For NaBr (rock salt), which pressure gives a lattice parameter a of 5.7998 Å, within 0.0200 Å? We answer this with calculations in UPET, using PET-OMat-S+D3(BJ). Only the settings 0, 1.5, 3 and 6 GPa are available for calculation.

Starting at 0 GPa, we obtain 5.8939 Å. The current value is too high. It is known that pressure usually shortens the lattice parameters, so the appropriate next step is 3 GPa, for which the value is 5.6988 Å. Drawing a straight line through the last two results, we expect the target at about 1.4 GPa. The nearest setting we can use is 1.5 GPa. It gives 5.7893 Å. That is close enough to the target to count, and the search ends here.